The question here is at which shear strain between [001] and [110] the band gap of MgO (rock salt) reaches 4.50 eV, within 0.02 eV. I answer it with calculations using PBE+D4 in VASP. Runs are possible only at the following settings: 0, +2.25, +4.5 and +6.75 %.

At 0 % the result is 4.69 eV. The value from the first run, taken at an end of the range, was too high. The settings left to try all lie on the same side of it. Of these, +2.25 % is next, with a result of 4.60 eV. Linearly, the last two runs point to about +4.7 %. The run at +4.5 %, as close as the settings allow, gives 4.50 eV. This lies within the tolerance of the target, so the search ends here.

For reference, here are all of these runs in the order they were carried out.

```
strain (%),band gap (eV)
0,4.69
2.25,4.60
4.5,4.50
```